# Matching a target longitudinal speed of sound within a set of crystals of three elements

Which of 10 crystals of three elements has a longitudinal speed of sound of 6.12 km/s, within 0.10 km/s? We calculate the longitudinal speed of sound with PET-OMat-S in UPET, one candidate at a time. The following table gives the known mean atomic mass for each candidate.

```json
[
  {"candidate": "Hf3NbC4", "structure": "R-3m", "mean atomic mass (u)": 85},
  {"candidate": "Mn3Fe3Si2", "structure": "P-6m2", "mean atomic mass (u)": 49},
  {"candidate": "Ir3Te5Se", "structure": "Cm", "mean atomic mass (u)": 144},
  {"candidate": "V2GaC", "structure": "R3m", "mean atomic mass (u)": 46},
  {"candidate": "TiWO4", "structure": "Imm2", "mean atomic mass (u)": 49},
  {"candidate": "Ga2PtRu", "structure": "P4/mmm", "mean atomic mass (u)": 109},
  {"candidate": "CrMo3N4", "structure": "P2/m", "mean atomic mass (u)": 49},
  {"candidate": "SrCaH4", "structure": "Pmn2_1", "mean atomic mass (u)": 22},
  {"candidate": "Co5RhMo2", "structure": "Amm2", "mean atomic mass (u)": 74},
  {"candidate": "NbPt2Si3", "structure": "Pmc2_1", "mean atomic mass (u)": 95}
]
```

Earlier results for crystals of three elements show that those with a higher mean atomic mass mostly have a lower longitudinal speed of sound. We use this to guide the choice.

Starting with Ga2PtRu, we get a longitudinal speed of sound of 4.58 km/s.

That is too low, so the next candidate should have a lower mean atomic mass: Co5RhMo2, with 74 u. It gives 6.19 km/s.

We are within the tolerance now, so the search stops here with this crystal after two runs.